We determine, with SevenNet-0 calculations in SevenNet, the share of N replaced by P that brings the bulk modulus of Al3GaIn2N6 (P31m) to 75.26 GPa within 1.00 GPa. The available settings are limited to 33.3, 50, 83.3 and 100 %.

The first run, at 50 %, gives 82.38 GPa. This lies above the target, and the direction is not yet known. The second run, at 33.3 %, gives 99.48 GPa. This step was in the wrong direction. Going to 83.3 %, on the opposite side, gives 80.04 GPa. A straight line through the last two runs reaches the target at about 96 %. The nearest available setting is 100 %, which gives 75.22 GPa. This run is within the tolerance, and the search concludes after four runs.